In this search, the setting that changes is the pressure, and the goal is a mean nearest-neighbour distance of 2.871 Å for ZnPbTeS (P4/mmm), within 0.001 Å. All runs use PET-MAD-S 1.6 in UPET. The calculations can only be carried out at a fixed set of settings, namely 0, 0.5, 1 and 1.5 GPa.

At 1.5 GPa, the starting point, the result is 2.850 Å. It is known that pressure usually brings the atoms closer together. Because the result obtained so far is too low, the next run uses 0.5 GPa, and it yields 2.864 Å.

A straight line through the last two runs reaches the target at about 0.00 GPa. The nearest available setting is 0 GPa, which gives 2.871 Å. With this, the target of 2.871 Å is met within the tolerance, and no further runs are needed.